# Which strain along [0001] under uniaxial stress gives Gd2SeO2 (P-3m1) the density we want?

At which strain along [0001] under uniaxial stress does the density of Gd2SeO2 (P-3m1) reach 7.861 g/cm³, within 0.005 g/cm³? I answer this with MACE-MPA-0 calculations in MACE. I can only run the calculations at -3.6, -2.4, -1.2 and 0 %, so the answer must be picked from these settings.

Starting at 0 %, I obtain 7.756 g/cm³.

With the value too low, I look at what we know: stretching a crystal usually lowers its density. This points me to −2.4 %, and that run gives 7.826 g/cm³.

A straight line through the last two runs reaches the target at about −3.6 %. The nearest setting available is −3.6 %, and it gives 7.858 g/cm³.

The result lies within the tolerance, so I am done after three runs.